The task is to find, among 9 crystals of space group P3m1 that contain oxygen, one with a density of 5.0 g/cm³ to within 0.1 g/cm³. I run r2SCAN in the unnamed code for one candidate after another.

For every candidate, the mean atomic mass is known in advance and given below.

```json
[
  {"candidate": "MgHg3O4", "mean atomic mass (u)": 86.26},
  {"candidate": "LaY2GaO6", "mean atomic mass (u)": 48.24},
  {"candidate": "MgCd3O4", "mean atomic mass (u)": 53.19},
  {"candidate": "MgZn3O4", "mean atomic mass (u)": 35.56},
  {"candidate": "MgCdO2", "mean atomic mass (u)": 42.18},
  {"candidate": "MgCd2SnO4", "mean atomic mass (u)": 53.98},
  {"candidate": "LaTiO3", "mean atomic mass (u)": 46.95},
  {"candidate": "Zn2CdO3", "mean atomic mass (u)": 48.53},
  {"candidate": "Ga2CO", "mean atomic mass (u)": 41.86}
]
```

I choose the next candidate using a trend seen earlier for crystals of space group P3m1 that contain oxygen: where the mean atomic mass is higher, the density is mostly higher as well.

The first candidate is MgCd2SnO4, with a density of 5.7 g/cm³.

Too high, so I move to a lower mean atomic mass and pick LaY2GaO6 (48.24 u). The result is 6.0 g/cm³.

The result for LaY2GaO6 moved away from the target, against the rule of thumb, so the mean atomic mass is not all that counts. I continue the search. Since the value is above the target, the next choice is MgZn3O4, whose mean atomic mass is lower at 35.56 u. The result is 5.0 g/cm³.

That matches the target of 5.0 g/cm³ within the tolerance, and I stop after three runs.